## Screening crystals of space group Fm-3m that contain oxygen by density

The task: find, among 13 crystals of space group Fm-3m that contain oxygen, a crystal whose density equals 8.263 g/cm³ to within 0.200 g/cm³. r2SCAN calculations in GPAW handle one candidate at a time.

We start from the known mean atomic mass of all candidates:

| candidate | mean atomic mass (u) |
|---|---|
| Sr2CuWO6 | 51.86 |
| ZnWPb2O6 | 75.96 |
| Ba2ScNbO6 | 50.85 |
| Ca2SnPbO6 | 50.21 |
| Mg2ZrSnO6 | 35.45 |
| Ba2YNbO6 | 55.25 |
| HfNbPb2O6 | 78.18 |
| LuAl2BiO6 | 53.39 |
| Ba2TiPbO6 | 62.57 |
| Ca2MgWO6 | 38.43 |
| Sr2TaInO6 | 56.70 |
| Ba2MnMoO6 | 52.15 |
| Sr2AlSbO6 | 42.00 |

For crystals of space group Fm-3m that contain oxygen, earlier results link a higher mean atomic mass mostly to a higher density. We pick candidates with this in mind. We start with Ca2SnPbO6, which gives 6.070 g/cm³. We need a higher mean atomic mass and take ZnWPb2O6, with 75.96 u. It returns 9.886 g/cm³. A linear estimate from the last two results suggests a mean atomic mass of roughly 65.01 u. The closest remaining candidate is Ba2TiPbO6 (62.57 u), which yields 7.321 g/cm³. We now compare the remaining candidates with the range that the search rule and the results define: a mean atomic mass between 62.57 u and 75.96 u. None of them lies inside it, and the search closes here. The nearest value so far is 7.321 g/cm³, for Ba2TiPbO6.